The task: find one of 12 crystals that contain caesium whose band gap is 4.4 eV, within 0.2 eV. We calculate candidates one by one with revPBE in FLEUR. The crystal structures come from an earlier relaxation with PBEsol. The mean atomic mass needs no new calculation. The table shows it for each candidate.

| candidate | structure | mean atomic mass (u) |
|---|---|---|
| CsRbF2 | P4/mmm | 64.09 |
| CsKB6H6 | F-43m | 17.35 |
| CsB3H3 | Fm-3m | 24.05 |
| CsGeI2Br | P4/mmm | 107.85 |
| Cs2NaInCl6 | Fm-3m | 61.63 |
| Cs2TeCl6 | Fm-3m | 67.35 |
| Cs2O | R-3m | 93.94 |
| CsAgF2 | P4/mmm | 69.69 |
| CsTlF2 | P4/mmm | 93.82 |
| Cs2AgBiBr6 | Fm-3m | 106.21 |
| CsTiTlF6 | P3m1 | 55.46 |
| CsBi2 | cubic Laves | 183.62 |

We draw on earlier results for crystals that contain caesium. In these, a higher mean atomic mass mostly means a smaller band gap. That steers the choice.

First we calculate CsTiTlF6. We get 4.1 eV. Too low. CsB3H3 has a lower mean atomic mass, 24.05 u. Its result is 4.3 eV. That matches the target of 4.4 eV, and we stop here after two runs.